Runs with PBE in GPAW were made to find the strain along [010] under uniaxial stress at which Si2GeN4 (Cc) had a minimum direct gap of 3.429 eV, within 0.008 eV. Calculations could be carried out only at -2.4, -1.6, -0.8 and 0 %.

The search began at 0 %, which gave 3.350 eV. A value that was too low came from the first run, which had used the setting at the end of the range. The search therefore continued with -1.6 % on the only side left, and this run gave 3.445 eV. Since the target fell between the values at -1.6 % and 0 %, -0.8 % was chosen next. It gave 3.404 eV. The target of 3.429 eV fell between the results of -1.6 % and -0.8 %, two neighbouring settings, and neither result was within the tolerance. The search therefore ended without a match. Of the two, -1.6 % came closest, with 3.445 eV. Interpolating linearly between the two results gave an estimate of about -1.29 % for the target.